WSeS (P-3m1): finding the right number of layers for a target band gap

Here's the question. At what number of layers does the band gap of WSeS (P-3m1) reach 0.695 eV, within 0.030 eV? We answer it with LDA+SOC calculations in GPAW. One thing to know: the crystal structures came from an earlier relaxation with PBE+D3(BJ). We can't pick any setting we like. We can run at 1, 2, 3 and 5 layers, and only there.

First run: 3 layers. Result: 0.762 eV.

We're above the target. Which way to move? One run can't say. So we try 5 layers, and get 0.676 eV.

That is inside the tolerance. We end the search after two runs.